The volume per atom of SrCaTa2O6 (I-42m) as a function of biaxial strain in the (110) plane

We want to find the biaxial strain in the (110) plane at which the volume per atom of SrCaTa2O6 (I-42m) comes to 12.75 Å³, to within 0.04 Å³, and use MACE-MPA-0 calculations in MACE for this purpose. Runs exist for -1.5, 0, +1.5 and +3 % and for no other settings, so the question has to be answered on this grid.

Our first run is at +3 %. It gives 13.54 Å³. Our current result is too high. We know from physics that stretching a crystal usually gives it more volume. This points to 0 % as the next setting, and the calculation gives 12.99 Å³. Drawing a straight line through the last two results, we expect the target near -1.3 %. We run the closest available setting, -1.5 %, and obtain 12.74 Å³. With this value inside the tolerance, the search is complete after three runs.